Which strain along [001] under uniaxial stress gives Mg3BN3 (P4/mmm) the volume per atom we want

The target is a volume per atom of 10.732 Å³ for Mg3BN3 (P4/mmm), within 0.005 Å³. I varied the strain along [001] under uniaxial stress and calculated each setting with PBEsol in Quantum ESPRESSO. The runs are limited to 0, +0.5, +1 and +1.5 %.

The first run, at 0 %, gives 10.664 Å³.

The current value is too low. The relevant fact here is that stretching a crystal usually gives it more volume. Following it, the next setting is +1 %. That run gives 10.734 Å³. That result meets the target within the tolerance. No further runs are needed.